To find the strain along [11-20] under uniaxial stress that brings the density of WN (WC type) to 16.79 g/cm³ (tolerance 0.01 g/cm³), we ran a series of MACE-MPA-0 calculations in MACE. Only the settings -1.5, -0.75, 0, +0.75 and +1.5 % are accessible in the present set of runs.

Starting from 0 %, we obtain 16.70 g/cm³. At this stage the result was too low. It is known that stretching a crystal usually lowers its density, so −0.75 % was chosen next, giving 16.74 g/cm³. From a straight line through the two most recent points, the target lies at roughly −1.69 %. At −1.5 %, the closest setting available, we obtain 16.79 g/cm³. Since this result is within the tolerance, no further runs were needed. In total, the search took three runs.